Band gap across crystals that contain sulfur

Using rev-vdW-DF2 in CP2K 2026.2, candidates from 9 crystals that contain sulfur are calculated one after the other until one has a band gap within 0.07 eV of 0.96 eV. Before these calculations, all crystal structures had been relaxed with r2SCAN. Candidates and their known mean atomic mass:

```
candidate,mean atomic mass (u)
ZnS (wurtzite),49
TiPdTe2S2 (P2/m),79
Ba4ZrHf3S12 (P-1),78
SrAgSF (P4/nmm),62
MgZnSeS (P3m1),50
BaHfS3 (Pnma),82
Cd8Se5S3 (R3m),87
HfPdTe2S2 (P2/m),101
WCS (C2/m),76
```

Earlier results for crystals that contain sulfur show that those with a higher mean atomic mass mostly have a smaller band gap. This guides the choice among the candidates.

1. A first calculation on WCS returns 0.00 eV.
2. Below target, so the next pick is MgZnSeS, whose mean atomic mass, 50 u, is lower. Result: 1.77 eV.
3. The linear estimate from the last two results is a mean atomic mass of about 62 u. Of the crystals left, SrAgSF, at 62 u, is nearest, and it gives 1.18 eV.

Search closed without a result. The target was 0.96 eV, and from the completed runs and the search rule the mean atomic mass needed falls between 62 u and 76 u. For the candidates still untried, every mean atomic mass lies outside that range. SrAgSF's result of 1.18 eV came closest.